# Finding the biaxial strain in the (001) plane that gives CoNi2Cu (C2/m) a target volume per atom

For CoNi2Cu (C2/m), the biaxial strain in the (001) plane is changed until the volume per atom comes to 11.068 Å³, within 0.020 Å³. Method: EAM. Program: LAMMPS 22 Jul 2025. Runs are available only at -2, -1, 0, +1 and +2 %.

Starting at 0 % gives 11.171 Å³. The value is too high, and stretching a crystal usually gives it more volume. So −2 % comes next. It gives 10.954 Å³. A straight line through the last two runs reaches the target at about −0.9 %. The nearest setting available is −1 %. It gives 11.061 Å³. This is within the tolerance. The search ends.